At which pressure does the lattice parameter c of TaSiSnC (Pmm2) reach 7.2480 Å, within 0.0030 Å? I answer this with PBEsol calculations in VASP. Runs are available at 0, 2.5, 5, 7.5 and 10 GPa and at no other settings.

I start at 0 GPa and obtain 7.3114 Å. So far the result is too high. Because pressure usually shortens the lattice parameters, the next run used 2.5 GPa. It gives 7.2944 Å. Drawing a straight line through the last two results puts the target near 9.3 GPa. At 10 GPa, the nearest setting, I obtain 7.2462 Å. It matches the target of 7.2480 Å within the tolerance. Search complete.